Finding the pressure at which GaIn5As6 (P-4m2) reaches a wanted mean nearest-neighbour distance

The task is to find the pressure that brings the mean nearest-neighbour distance of GaIn5As6 (P-4m2) to 2.555 Å within 0.001 Å. I use LDA in GPAW for each run. The settings available to me are 0, 0.5, 1 and 1.5 GPa, and nothing in between.

I start at 0 GPa, which gives 2.569 Å. 1 GPa is the next setting I try, because the value is too high and pressure usually brings the atoms closer together. It yields 2.555 Å. I am now within the tolerance of the target and stop after two runs.